## Reaching a target lattice parameter c in Al2Cu (I4/mcm) by adjusting the pressure

We want to find the pressure at which Al2Cu (I4/mcm) has a lattice parameter c of 4.71 Å, give or take 0.01 Å. To find it, we run PET-MAD-S 1.6 calculations in UPET 0.3.1. The available settings are limited to 0, 3, 6 and 9 GPa.

Starting at 0 GPa, the result is 4.84 Å.

Our current value is too high, and pressure usually shortens the lattice parameters. The search therefore moves to 3 GPa, which gives 4.79 Å.

From a straight line through the previous two runs, the estimate is about 7.8 GPa. The next run is at 9 GPa, as near to it as we can get, giving 4.71 Å.

The result is close enough to the target, so we are done after three runs.